The question is at which pressure the volume per atom of Co3NiSi4 (R3) reaches 10.68 Å³, within 0.01 Å³. I answered it with PBEsol calculations in GPAW 26.7.0. Only 0, 1.5, 3 and 6 GPa are available as settings for the runs.

I started at 0 GPa, which gives 10.74 Å³.

So far the value is too high. The next setting follows from the fact that pressure lowers the volume per atom, which points to 1.5 GPa. Its result is 10.68 Å³.

That is within the tolerance, so the search stops here.